Goal: a density of states near the Fermi level of 1.34 states/eV per atom for MnAl (P4/mmm), within 0.01 states/eV per atom, by choosing the biaxial strain in the (001) plane. Method: PBEsol, run in VASP. Only the settings -1.2, 0, +1.2 and +2.4 % are open to us.

The starting point is 0 %. There the value is 1.40 states/eV per atom.
This value is too high. One run does not show which way to go. So a second run is made at −1.2 %, and it gives 1.34 states/eV per atom.
The result is close enough to 1.34 states/eV per atom. The search is complete after two runs.